This search covers 12 crystals that contain titanium. The aim is a Debye temperature of 868.30 K, with a tolerance of 20.00 K, and the Debye temperature is computed with PET-OMat-S in UPET 0.3.1 for one candidate at a time.

To guide the choice, the table gives the mean atomic mass of every candidate, which we already have.

```
candidate    structure  mean atomic mass (u)
LaTi2SbO6           R3                  45.2
TiCo4W            Pmma                  77.9
HfTiV2Si4           Pm                  55.1
TiGaNiRu          P4mm                  69.3
TiCrN2           Fd-3m                  32.0
TiTaAg2           P2/m                 111.1
TiVCN             P3m1                  31.2
HfTi2Te3         P-62c                 109.5
Ti4SiGe          P-6m2                  48.7
Ti2Ni2PtSi      P2_1/m                  72.7
Ti3NbSi4Ge4         C2                  53.3
TiTaIr2         P4/mmm                 153.3
```

Within crystals that contain titanium, earlier results link a higher mean atomic mass to a lower Debye temperature in most cases. This relation shapes the choice of candidates. The first candidate is Ti2Ni2PtSi, and its Debye temperature comes out as 325.27 K. Since the value is too low, we picked TiVCN, which has a lower mean atomic mass of 31.2 u. The result is 858.58 K. This crystal is the one we were looking for, so the search stops here.